A search over biaxial strain in the (0001) plane for a target minimum direct gap in Li8GeO6 (R-3)

Aim of this experiment: find the biaxial strain in the (0001) plane that brings the minimum direct gap of Li8GeO6 (R-3) to 4.048 eV (tolerance 0.010 eV). Method: PBE, as implemented in CP2K. The calculations used structures that had first been relaxed with PBEsol. Keep in mind that calculations are possible at -0.8, 0, +0.8 and +1.6 % and at no other settings.

We begin with 0 %, which yields 4.223 eV. That is too high. With one run we cannot tell which way to go, so a second run is made at -0.8 %. It gives 4.303 eV. Drawing a straight line through the last two results, we expect the target near +1.75 %. The closest setting we can use is +1.6 %. It gives 4.053 eV. The target is reached within the tolerance after three runs, and the search is complete.